The question addressed here is at which biaxial strain in the (0001) plane the volume per atom of Co3RuSi4 (R3) comes to 11.097 Å³, allowing a deviation of 0.030 Å³. Calculations with PBEsol, run in the unnamed plane-wave code, are used to answer it. The settings available for runs are -2, -1, 0, +1 and +2 %, and each run uses exactly one of them.

The first run, at 0 %, gives 11.230 Å³. The value so far was too high, and since stretching a crystal usually gives it more volume, the search moved to −2 %, which gave 10.969 Å³.

A straight line through the last two runs reaches the target at about −1.0 %. The nearest available setting is −1 %, and the run there gives 11.098 Å³. This meets the target of 11.097 Å³ within the tolerance, and the search stopped after three runs in total.

The table below lists every run described above in the order in which it was carried out.

| strain (%) | volume per atom (Å³) |
|---|---|
| 0 | 11.230 |
| −2 | 10.969 |
| −1 | 11.098 |